### Searching crystals that contain germanium for a target minimum direct gap

Among 14 crystals that contain germanium, we want the one whose minimum direct gap lies within 0.100 eV of 0.672 eV. We calculate the minimum direct gap for one candidate at a time with PW91, using GPAW. Before these calculations, all structures had been relaxed with PBEsol. We already have the mean atomic mass for all candidates, as listed here.

```
candidate     structure  mean atomic mass (u)
HfSiGeO6             P2                 41.69
GePbB2O6            R-3                 39.74
Mg2SiGeN4          P2_1                 25.67
GeSn3O8           P-4m2                 46.40
HfGe2SnO8           I-4                 47.54
Zr2SiGeO8          P3m1                 34.26
Tl2Ge2Br3Cl3      P-4m2                 90.01
GeC2O6             C222                 21.41
GeSnO4           Pmn2_1                 42.56
MgZnGe2O6            R3                 33.09
Si3Ge3N8             Cc                 29.59
Ag2Ge2O3           R-3m                 58.43
VInGeC              R3m                 62.60
HfTi2GeO8          Pmm2                 39.57
```

Among crystals that contain germanium, a higher mean atomic mass has mostly gone with a smaller minimum direct gap in earlier results, and this guides which candidate to try next.

We start with Tl2Ge2Br3Cl3. It gives 0.315 eV. The result falls short, so we pick VInGeC, with a lower mean atomic mass of 62.60 u. Its result is 0.605 eV. That meets the requirement, and this crystal is the one the search was after. The search took two runs.